At what thickness of a film with (110) faces does AlPt (P4/mmm) have a surface energy of 1.200 J/m², to within 0.009 J/m²? I find out with calculations in VASP 6.6.1, using PBEsol. For this question I am restricted to runs at 4.5, 9, 13.5 and 18.1 Å.

At 13.5 Å the result is 1.035 J/m². Too low. To find the direction I need a second point, and at 18.1 Å I obtain 1.024 J/m². The last step went the wrong way, so I turn to 4.5 Å, on the other side. It gives 1.196 J/m². This is within the tolerance, so I stop here.